### Screening crystals that contain germanium by minimum direct gap

Search among 11 crystals that contain germanium for a minimum direct gap of 0.660 eV, within 0.100 eV. Each candidate is calculated separately with PBE, using the unnamed plane-wave code. Earlier calculations give the mean nearest-neighbour distance for each candidate, as listed below.

```
candidate           mean nearest-neighbour distance (Å)
In4SiGe3O14 (R-3m)                                1.938
ZrGeO4 (I4_1/a)                                   1.855
GeSe2 (I-42d)                                     2.401
Zn3GeO4 (R3m)                                     2.002
Si3Ge (P-4m2)                                     2.386
SiGe3 (R-3m)                                      2.438
Li2GeO3 (Cmc2_1)                                  1.826
SiGeSnN4 (P2_1/m)                                 1.817
SiGe5N8 (Pm)                                      1.821
Mg2TiGeO6 (R3)                                    1.917
Ge3Sn3P8 (R3)                                     2.421
```

For crystals that contain germanium, earlier results indicate that the minimum direct gap is mostly smaller where the mean nearest-neighbour distance is larger. The choice of candidates follows this trend.

ZrGeO4 is calculated first and gives 3.916 eV. Since the value exceeds the target, we move to a larger mean nearest-neighbour distance and take SiGe3, whose mean nearest-neighbour distance is 2.438 Å. The result is 0.335 eV. Fitting a straight line to the last two results gives a mean nearest-neighbour distance of roughly 2.385 Å. Of those left, Si3Ge (2.386 Å) is nearest, and its value is 0.677 eV. The result is within the tolerance, so this is the crystal that was looked for.